### Finding the strain along [001] under uniaxial stress at which Mn2TeSe (P4/mmm) reaches a target uniaxial stress

Calculations with r2SCAN in VASP 6.6.1 were used to determine the strain along [001] under uniaxial stress at which Mn2TeSe (P4/mmm) attains a uniaxial stress of -3.754 GPa, within 0.300 GPa. Within this study, runs can be made at -3, -1.5, +1.5 and +3 % and at no other setting.

At -1.5 %, the initial calculation yields -1.672 GPa.

At this stage the result was too high. It is known that more stretching needs more tensile stress, so -3 % was chosen next, giving -3.581 GPa.

This lies within the tolerance, and the search for -3.754 GPa ended after two runs.